**Worked example: tuning the mean nearest-neighbour distance of InB2N3 (Cmc2_1) through the biaxial strain in the (100) plane**

Suppose we need InB2N3 (Cmc2_1) with a mean nearest-neighbour distance of 1.690 Å, within 0.002 Å. Which biaxial strain in the (100) plane achieves this? Calculations with PET-OMAD-S in UPET 0.3.1 will tell. Calculations are available only at the following settings: -1.5, -0.75, 0, +0.75 and +1.5 %.

The first run, at 0 %, gives 1.671 Å. Recall that stretching a crystal usually moves its atoms apart. The value so far being too low, the next run takes +0.75 %, and the result is 1.681 Å. From a linear estimate based on the last two results, the target lies near +1.42 %. At +1.5 %, the closest setting, the result is 1.690 Å. Since this result is within the tolerance of the target, no further run is needed.